# Biaxial strain in the (010) plane and the density of NiSi (Pnma): locating a target value

Exercise: at which biaxial strain in the (010) plane does the density of NiSi (Pnma) reach 6.216 g/cm³, within 0.006 g/cm³? We answer this with calculations using PBEsol in VASP. The runs can be done at -2.4, -1.6, -0.8 and 0 %. No other settings are possible.

The first setting is 0 %. The value there is 6.102 g/cm³. We have a value that is too low. It is known that stretching a crystal usually lowers its density. This points to −1.6 % as the next setting. That run gives 6.175 g/cm³. The last two runs define a straight line. On it, the target lies at roughly −2.50 %. The closest setting we can use is −2.4 %, which gives 6.214 g/cm³. The target of 6.216 g/cm³ is reached within the tolerance. The search ends after three runs.